Which of 13 crystals that contain sulfur comes to a minimum direct gap of 2.524 eV, within 0.080 eV, was determined through successive HISS calculations in the unnamed code, one candidate per run. All calculations start from geometries that had been relaxed with r2SCAN. The following table lists the candidates with their previously known mean atomic masses.

| candidate | mean atomic mass (u) |
|---|---|
| SnS2 (Fd-3m) | 61 |
| BeHg2S3 (Imm2) | 84 |
| ZnS (zinc blende) | 49 |
| ZnS (R3m) | 49 |
| ZnS (wurtzite) | 49 |
| LiAlS2 (I-42d) | 25 |
| Ag2S3 (Fdd2) | 62 |
| MgNb2S4 (Pnnm) | 48 |
| Mg2InAgS4 (I-42m) | 50 |
| Cu2SiS3 (Cmc2_1) | 42 |
| CuSbS2 (Pnma) | 62 |
| AlCuS2 (I-42d) | 39 |
| ZnS (rock salt) | 49 |

In earlier results for crystals that contain sulfur, the minimum direct gap mostly falls as the mean atomic mass rises, and this relation guided which candidate came next.

The initial candidate, BeHg2S3, has a calculated minimum direct gap of 1.910 eV.

The value being too low, the search turns to Ag2S3, which has a lower mean atomic mass (62 u). Its calculated value is 2.480 eV.

This crystal is therefore the one that was sought, and the search ended there.